Screening crystals that contain gallium for a target minimum direct gap

Which of 13 crystals that contain gallium has a minimum direct gap of 1.82 eV, within 0.20 eV? The minimum direct gap is calculated with HSE06@PBE in GPAW 26.7.0, one candidate at a time. The structures used here come from an earlier relaxation with PBE. The mean atomic mass of every candidate is already known and is listed below.

```
candidate	mean atomic mass (u)
Al2GaSb2As (Pm)	73.69
Ga2SiO5 (Pnma)	30.94
Al4Ga3As6P (Cm)	56.97
LaGaO3 (cubic perovskite)	51.33
Ga2InBN4 (P3m1)	40.14
AlGa2SbP2 (I-4m2)	58.36
RbGaF4 (I-4m2)	38.53
Li3Al2GaO6 (P31m)	20.04
Ga5InN6 (Cm)	45.62
Ga5AsP4 (Imm2)	54.74
AlGa2N3 (Imm2)	34.74
Ga3InO6 (R3)	42.00
GaBiO3 (P6_3/mmc)	65.34
```

The choice is guided by earlier results for crystals that contain gallium, in which a higher mean atomic mass mostly comes with a smaller minimum direct gap.

For the first candidate, AlGa2SbP2, the calculation gives 1.14 eV.

The result is below the target. We therefore turn to a crystal with a lower mean atomic mass, namely Ga5AsP4 (54.74 u), and obtain 2.07 eV.

A linear estimate based on the last two results points to a mean atomic mass of about 55.71 u. We take Al4Ga3As6P, whose mean atomic mass of 56.97 u is closest among those left, and get 1.93 eV.

This crystal meets the target of 1.82 eV within the tolerance, so it is the one we wanted.